The biaxial strain in the (11-20) plane is adjusted until the density of Ge (P6_3/mmc) lies within 0.020 g/cm³ of 4.991 g/cm³. Each run uses MS-PBEl as implemented in VASP. Only the settings 0, +1.5, +3 and +4.5 % are accessible in the calculations.

At +4.5 %, the result is 4.840 g/cm³.

The last result was too low. The correction follows from the fact that stretching a crystal usually lowers its density. The next run was made at +3 %. This gave 4.943 g/cm³.

The last step went the right way but not far enough. The next run is at 0 %, further on. It gives 5.205 g/cm³.

The target lies between the results at 0 % and +3 %. The next run is therefore at +1.5 %, between the two. It gives 5.066 g/cm³.

Between the neighbouring settings +1.5 % and +3 %, the result passes the target of 4.991 g/cm³. Neither of the two results is close enough to count. The closest is the one for +3 %, at 4.943 g/cm³. The target would be reached at about +2.4 % if the result varied linearly between them.

The complete set of runs is given below in the order of execution.

```
strain (%)  density (g/cm³)
4.5                   4.840
3                     4.943
0                     5.205
1.5                   5.066
```